The biaxial strain in the (001) plane at which the mean nearest-neighbour distance of Si3Ge2SnC2 (Pmm2) reaches 2.1632 Å, within 0.0008 Å, was determined by calculations with GFN1-xTB in tblite 0.8.0. The settings at which runs are possible are limited to 0, +0.8, +1.6 and +2.4 %.

The search was started at 0 %, where 2.1524 Å was obtained. It is known that stretching a crystal usually moves its atoms apart. With the current value too low, the search was therefore moved to +1.6 %, where 2.1637 Å was found. The target of 2.1632 Å is met within the tolerance, so no further runs were needed. Exactly 2.1632 Å would be obtained at about +1.529 %, as estimated by interpolation between the runs.